Screening crystals that contain bromine by band gap

The target is a band gap of 0.8 eV, with a tolerance of 0.1 eV. We compute candidates from 9 crystals that contain bromine one after the other, using rev-vdW-DF2 in Quantum ESPRESSO.

The following table gives the formation energy of the candidates, as obtained in earlier calculations.

| candidate | formation energy (eV/atom) |
|---|---|
| WMoP2Br2 (P-6m2) | −0.0458 |
| Sn2SbS2Br3 (Cmc2_1) | −0.7076 |
| SrPbBr4 (P4/nmm) | −1.6161 |
| Al2PBr (P-6m2) | −0.2879 |
| HfBr4 (P2/c) | −1.6729 |
| PBr5 (P4/nmm) | −0.4091 |
| PbBr2 (R-3m) | −1.1329 |
| CuSn2SbBr8 (P4mm) | −0.6133 |
| Al2InTlBr8 (P-1) | −1.1713 |

Among crystals that contain bromine, a higher formation energy has mostly gone together with a smaller band gap in earlier results, and the search makes use of this. The first candidate is HfBr4, and its band gap comes out as 3.0 eV. To lower the result, we pick CuSn2SbBr8, whose formation energy is higher at −0.6133 eV/atom. The calculation gives 0.5 eV. A straight line through the two latest results points to a formation energy near −0.7405 eV/atom. Of the candidates left, Sn2SbS2Br3 (−0.7076 eV/atom) fits best. It gives 0.8 eV. The value meets the target of 0.8 eV within the tolerance, so this crystal is the one we want.